The question here is the strain along [001] under uniaxial stress at which SrTi2PbO6 (Imm2) attains a density of 6.457 g/cm³, within 0.010 g/cm³, and it is answered by calculations with PBE in the unnamed plane-wave code. Runs could be performed at -1.5, 0, +1.5 and +3 % and at no other settings.

A first calculation at 0 % gives 6.389 g/cm³.

The value so far was too low. Since stretching a crystal usually lowers its density, the next run moved to -1.5 %, which gave 6.463 g/cm³. The result falls within the tolerance, which concluded the search.